Which of 15 tin-doped crystals has a change in volume per atom of 1.206 %, within 0.100 %, is determined by calculating the change in volume per atom for one candidate at a time with HISS in the unnamed plane-wave code. For each candidate, the distance to the site's neighbours has been obtained in earlier calculations. The values are as follows.

| candidate | crystal structure | defect | mean distance to neighbours (Å) |
|---|---|---|---|
| Ba2MgGa7 | P-4m2 | Sn-doped, cell of 40 atoms | 2.765 |
| BeAg2SiS4 | I-4 | Sn-doped, cell of 40 atoms | 2.375 |
| TiFe4Si3 | P4/mmm | Sn-doped, cell of 32 atoms | 2.440 |
| InTe | rock salt | Sn-doped, cell of 32 atoms | 3.120 |
| YAlO3 | Pnma | Sn-doped, cell of 40 atoms | 2.135 |
| BaSi2 | P4_332 | Sn-doped, cell of 48 atoms | 2.636 |
| Al3Ni2 | P-3m1 | Sn-doped, cell of 30 atoms | 2.728 |
| AlCuPt2 | P4/mmm | Sn-doped, cell of 32 atoms | 2.753 |
| FeCo2Si | Heusler | Sn-doped, cell of 32 atoms | 2.525 |
| ZnGeAs2 | I-42d | Sn-doped, cell of 32 atoms | 2.566 |
| ZnS | P6_3mc | Sn-doped, cell of 32 atoms | 2.682 |
| Zr5Si3 | P6_3/mcm | Sn-doped, cell of 32 atoms | 2.988 |
| NbAl3 | I4/mmm | Sn-doped, cell of 36 atoms | 2.865 |
| CdAg2GeTe4 | I-42m | Sn-doped, cell of 32 atoms | 2.745 |
| Sc2Se3 | R-3 | Sn-doped, cell of 40 atoms | 2.797 |

Among tin-doped crystals, a larger distance to the site's neighbours has mostly gone with a smaller change in volume per atom in earlier results. The choice of candidate is guided by this. For Sn-doped Sc2Se3, the first candidate, a change in volume per atom of 0.658 % is obtained. With the result too low, Sn-doped ZnS is calculated next, as its distance to the site's neighbours of 2.682 Å is smaller. The value obtained is 3.309 %. The last two results, joined by a straight line, point to a distance to the site's neighbours of about 2.773 Å. The candidate Sn-doped Ba2MgGa7, with 2.765 Å, lies closest and gives 0.478 %. A straight line through the last two results puts the target at a distance to the site's neighbours of about 2.744 Å. Of the remaining candidates, Sn-doped CdAg2GeTe4 comes nearest (2.745 Å) and gives 1.300 %. The target of 1.206 % is met, so this is the crystal that was looked for.